Using GPAW 26.7.0 with HSE06@PBE, the band gap is calculated for one of 14 crystals of four elements after another, until one comes within 0.20 eV of 1.69 eV. All calculations start from structures that had already been relaxed with PBEsol. To guide the choice, the mean atomic mass is known for all candidates:

| candidate | structure | mean atomic mass (u) |
|---|---|---|
| MgBeHgS3 | P3m1 | 55.0 |
| BaSrBrN | R3m | 79.7 |
| Al2Ga3InAs6 | P31m | 69.0 |
| Ge4Sn2Te3Se3 | Cm | 95.6 |
| CaH12Br2O6 | P321 | 14.7 |
| AlGa5As3P3 | Cm | 57.8 |
| K3NaSe2O6 | P-3 | 32.9 |
| GaInCdSe4 | P222 | 87.5 |
| CsKHCl | P4mm | 52.1 |
| LaNbSn2O6 | Fm-3m | 56.5 |
| HfSi2Ge3N8 | C2 | 40.3 |
| Ba2LaNbO6 | Pmm2 | 60.2 |
| Li2NbSbO6 | R3 | 32.5 |
| Li2HfPbSe4 | Pmm2 | 89.4 |

As a guide, earlier results show that crystals of four elements with a higher mean atomic mass mostly have a smaller band gap.

1. First up is Ge4Sn2Te3Se3, with a result of 0.46 eV.
2. Too low. Moving to a lower mean atomic mass, the next choice is BaSrBrN (79.7 u), which yields 2.58 eV.
3. From a straight line through the last two points, the target corresponds to a mean atomic mass of roughly 86.4 u. Among the remaining crystals, GaInCdSe4 with 87.5 u comes closest. It gives 1.70 eV.

GaInCdSe4 meets the target with 1.70 eV, after three runs in all.